The question here is which of 9 crystals that contain yttrium reaches a band gap of 2.0 eV, give or take 0.2 eV. We calculated the band gap one candidate at a time, using r2SCAN in VASP. Earlier calculations give us the volume per atom of each candidate, listed in the following table.

```
candidate,volume per atom (Å³)
Y5Ga3 (P6_3/mcm),26.4
YSc2Ga3N6 (Cm),11.3
LaYAl2O6 (R32),10.5
Y3TaO7 (Cmcm),13.1
LaYH2O4 (P-1),12.2
YInN2 (R-3m),13.6
YTi2S4I (P4/mmm),25.8
YAlO3 (R-3c),10.1
YScAlN3 (Pm),11.6
```

Earlier results for crystals that contain yttrium show that those with a larger volume per atom mostly have a smaller band gap. We used this to guide which candidate to try. For LaYAl2O6, our first candidate, we get a band gap of 5.1 eV. Since this is too high, the next candidate should have a larger volume per atom. We chose YInN2 (13.6 Å³) and got 2.1 eV. Since this is within the tolerance of the target, we can stop here.